## Finding the biaxial strain in its plane at which WMoSe4 (single layer) has the desired band gap

This search concerns WMoSe4 (single layer): which biaxial strain in its plane brings its band gap to 0.96 eV, within 0.03 eV? Each run is a calculation with revTPSS in VASP. The crystal structures had been relaxed beforehand with a different method, PBE. The available settings are limited to 0, +1, +2 and +4 %, and no runs can be made at other values.

Starting at +2 %, the result is 1.29 eV. Since the result lies above the target and the direction is not yet known, a second run is made at 0 %, giving 1.48 eV. The last step went the wrong way, so the next run is at +4 %, on the other side. It gives 0.95 eV. The result lies within the tolerance of the target value, so the search is complete after three runs.

The following table gives every run described so far, in order of execution.

| strain (%) | band gap (eV) |
|---|---|
| 2 | 1.29 |
| 0 | 1.48 |
| 4 | 0.95 |